Among 8 crystals of space group I4/mmm, one with a mean nearest-neighbour distance within 0.0200 Å of 2.5946 Å is sought. Calculations with PBEsol in VASP 6.6.1 are run for one candidate at a time.

Known values of mean atomic mass for all candidates are listed here.

| candidate | mean atomic mass (u) |
|---|---|
| Ti5In2CoN2 | 55.59 |
| La4Pt3O10 | 76.52 |
| Ta2Mo | 152.62 |
| Sc4GaN5 | 31.96 |
| Li3Pd | 31.81 |
| ZnCu2 | 64.16 |
| VBe12 | 12.24 |
| Ru3W2 | 134.18 |

The choice of candidates follows a pattern seen in earlier results for crystals of space group I4/mmm: a higher mean atomic mass mostly comes with a larger mean nearest-neighbour distance.

A first calculation for La4Pt3O10 yields a mean nearest-neighbour distance of 2.1553 Å.

Too low. The search turns to Ta2Mo, whose mean atomic mass of 152.62 u is higher, and finds 2.7551 Å.

A linear estimate from the last two results gives a mean atomic mass of about 132.26 u. With 134.18 u, Ru3W2 is the closest of the remaining crystals, and it yields 2.6760 Å.

After three runs, the search ends without a match. Judging from the computed results and the search rule, the mean atomic mass of the wanted crystal is expected to lie between 76.52 u and 134.18 u. No remaining candidate has a mean atomic mass in that interval. The closest result was that of Ru3W2, with 2.6760 Å.